For PbClF (P6_3/mmc), the strain along [0001] under uniaxial stress giving a volume per atom of 21.321 Å³ (within 0.010 Å³) is determined by a series of PET-MAD-S 1.6 runs in UPET 0.3.1. No settings other than -1, -0.5, 0, +0.5 and +1 % were considered in the runs.

The search is started at 0 %, which gives 21.248 Å³. The result is too low, and stretching a crystal usually gives it more volume. The next setting is therefore +1 %, for which 21.387 Å³ is obtained.

The target is estimated at about +0.53 % by a straight line through the last two points. A run at +0.5 %, the nearest available setting, gives 21.318 Å³. With this, the tolerance is satisfied. In total, three runs were made.